Selecting one of the crystals of three elements by its bulk modulus

The search looks among 13 crystals of three elements for one with a bulk modulus of 183 GPa, to within 6 GPa. Candidates are calculated one after the other with PET-OMAD-S in UPET. The following values of mean nearest-neighbour distance come from earlier calculations on the candidates.

```
candidate         structure  mean nearest-neighbour distance (Å)
Sr2IN                  R-3m                                2.827
TaAsP                  Pmmn                                2.644
Cd5TeSe4               Imm2                                2.649
ZnGeO3                  R-3                                1.902
HfSiC2                   Cm                                1.958
Mg3B5C                 Amm2                                1.953
HfTiN2                 C2/m                                2.154
VAlB                   Cmcm                                2.081
Ca4Te3Se              Pm-3m                                3.098
Ba2BrN                 R-3m                                2.936
RbPbI3     cubic perovskite                                3.376
Nb2PbO6               P-31m                                2.049
Mg4SiSn              P4/mmm                                2.798
```

Among crystals of three elements, a larger mean nearest-neighbour distance has mostly gone with a lower bulk modulus in earlier results, and the search uses this as a guide.

1. Starting with Mg4SiSn, the bulk modulus comes out at 46 GPa.
2. The result is below the target. The next candidate, ZnGeO3, has a smaller mean nearest-neighbour distance of 1.902 Å and gives 180 GPa.

This crystal is the one that was looked for, so the search ends after two runs.